**Selecting from crystals of four elements by band gap**

This section identifies which of 12 crystals of four elements has a band gap of 2.7 eV, within 0.1 eV. We calculated candidates one by one with revTPSS in VASP 6.6.1.

Earlier calculations give the mean nearest-neighbour distance of every candidate. These values are listed below.

```
candidate,structure,mean nearest-neighbour distance (Å)
ZrTiVN3,P3m1,2.1351
TiTaSiC,R3m,2.2762
Sr2AlBiO6,Fm-3m,2.1117
LaYAl2O6,Imm2,1.9875
SnPbTeSe,P4/mmm,3.1196
LaLuAl2O6,P-3m1,1.9353
CsPbI2Cl,Pmmm,3.2554
Al2Ga3BN6,Cm,1.8004
Zr2NbCN2,P-3m1,2.2678
PtGeTeS,R3m,2.6267
Sc3GaIn4N8,P3m1,2.1012
Cs2AgBiBr6,Fm-3m,3.0582
```

Among crystals of four elements, a larger mean nearest-neighbour distance mostly goes with a smaller band gap, according to earlier results. This trend guided the search. The first calculation, for Sr2AlBiO6, gives 0.2 eV. The value is too low. The next candidate, Al2Ga3BN6, has a smaller mean nearest-neighbour distance of 1.8004 Å and gives 2.8 eV. The result lies within the tolerance. This crystal is the one sought for a target of 2.7 eV, found after two runs.